# Screening of crystals that contain chlorine for a given band gap

We looked for a band gap of 2.14 eV, within 0.10 eV, among 15 crystals that contain chlorine. One candidate at a time was calculated with r2SCAN+rVV10 in the unnamed plane-wave code. Earlier calculations provide the volume per atom for every candidate. These values are given in the following table.

| candidate | structure | volume per atom (Å³) |
|---|---|---|
| Cs2RbCl3 | R-3m | 40.3 |
| YBeCl5 | P4/mmm | 21.6 |
| ScCl3 | R-3 | 25.6 |
| CoCl2 | R-3m | 20.5 |
| ZrCl4 | P2/c | 27.2 |
| YCl | R-3m | 27.7 |
| HgGeCl4 | I-4 | 26.5 |
| CrCl3 | R-3 | 22.1 |
| MnCl2 | R-3m | 22.6 |
| CrCl3 | C2/m | 22.2 |
| YCuCl4 | I-4 | 21.9 |
| CoCl2 | CdI2 type | 20.4 |
| KCl | rock salt | 30.3 |
| NiCl2 | R-3m | 19.7 |
| SrCl2 | R3m | 30.8 |

In earlier results for crystals that contain chlorine, crystals whose volume per atom is larger mostly have a larger band gap. We rely on this trend when selecting candidates.

For the first candidate, KCl, the band gap came out as 5.81 eV. Since the value was above the target, we chose a crystal with a smaller volume per atom. The choice was NiCl2, at 19.7 Å³, which gave 2.21 eV. It is therefore the crystal that was looked for. The search required two runs.